Finding the share of In replaced by Al that gives In4SbAsP2 (Pmm2) a chosen formation energy

The aim here is a formation energy of -0.33 eV/atom for In4SbAsP2 (Pmm2), to within 0.01 eV/atom, by adjusting the share of In replaced by Al. Each trial is a calculation with PBEsol in CP2K 2026.2. It helps to keep in mind that the calculations cover just 0, 25, 50, 75 and 100 %, and nothing beyond these settings.

The search opens at 25 %, with a result of -0.21 eV/atom. The value is above the target, but from one run we cannot yet tell which way the setting should change. A second run at 50 % gives -0.26 eV/atom. Drawing a straight line through the two most recent results points to about 85 %. We take the closest setting, 75 %, and get -0.33 eV/atom. This result is within the tolerance, which brings the search to an end.